The question is at which thickness of a hydrogen-capped film with (11-20) faces the minimum direct gap of Ge (P6_3/mmc) reaches 1.6 eV, within 0.1 eV. Calculations with PBE+rVV10L in VASP 6.6.1 answer it. These calculations start from structures relaxed with PBEsol. Only the settings 4, 6, 8 and 10 Å are available for runs.

Run one is at 6 Å. It gives 2.2 eV.
The target is lower. With one run only, the way to go is unclear. The next run is at 10 Å. It gives 1.2 eV.
The target falls between the runs at 6 Å and 10 Å. The next run is placed at 8 Å. The result is 1.6 eV.
The result matches the target of 1.6 eV within the tolerance. The search stops after three runs.